For LiZr (P4/nmm), the mean nearest-neighbour distance is to be brought to 2.82 Å, within 0.01 Å, by choice of share of Zr replaced by Ti. Each run is a calculation with PBEsol in Quantum ESPRESSO 7.5. The set of settings for which results can be obtained is limited to 0, 25, 50, 75 and 100 %.

A first calculation at 25 % returns 2.97 Å.

Since the value exceeds the target and one run gives no direction, the next run is at 75 %. The result is 2.82 Å. This meets the target 2.82 Å within the tolerance. The search ends, having taken two runs.